For Sr2LaRuO6 (R-3) I wanted the biaxial strain in the (11-20) plane at which the mean nearest-neighbour distance reaches 2.0986 Å, within 0.0020 Å. I searched for it with PBE calculations in Quantum ESPRESSO. Runs can be done at -3, -1.5, 0, +1.5 and +3 % and at no other setting.

I began with a run at 0 % and got 2.1311 Å. The value so far is too high. Since stretching a crystal usually moves its atoms apart, I moved to -3 %, which gave 2.0987 Å. Since this lies within the tolerance, no further runs were needed. The search took two runs in total.